Matching a desired density across crystals that contain sulfur

Among 12 crystals that contain sulfur, we searched for one with a density of 3.95 g/cm³, within 0.10 g/cm³, calculating one candidate at a time with GPAW 26.7.0 at the r2SCAN level.

Each candidate's mean atomic mass, known in advance, is listed below.

| candidate | structure | mean atomic mass (u) |
|---|---|---|
| Ge2PbS3 | Immm | 74.8 |
| LiSbS2 | P4/mmm | 48.2 |
| InAgS2 | P-4m2 | 71.7 |
| Ta2S5 | C2/m | 74.6 |
| Cd4TeSeS2 | Pm | 90.0 |
| BaAg2S2 | I4/mmm | 83.4 |
| VCu3S4 | P-43m | 46.2 |
| SnS | P4_2/mmc | 75.4 |
| HgPtS2 | P3m1 | 114.9 |
| TiGe2S2O4 | P1 | 35.7 |
| MgPb2SeS2 | I4/mmm | 97.0 |
| Cu2ZnSnS4 | I-42m | 54.9 |

In earlier results for crystals that contain sulfur, crystals with a higher mean atomic mass mostly had a higher density as well, which guides the selection here. For the first candidate, SnS, the calculation gives 4.78 g/cm³. Being too high, this led us to a candidate with a lower mean atomic mass, namely InAgS2 (71.7 u), for which the calculation gives 4.85 g/cm³. For InAgS2, the result moved away from the target rather than toward it, indicating that more than the mean atomic mass is at play. With the result above the target, we turned to Cu2ZnSnS4, whose mean atomic mass of 54.9 u is lower, and found 4.60 g/cm³. The value lies above the target, and the next candidate, VCu3S4, has a lower mean atomic mass of 46.2 u. It yields 3.91 g/cm³. With this result, the search has found the crystal it was looking for, after four runs.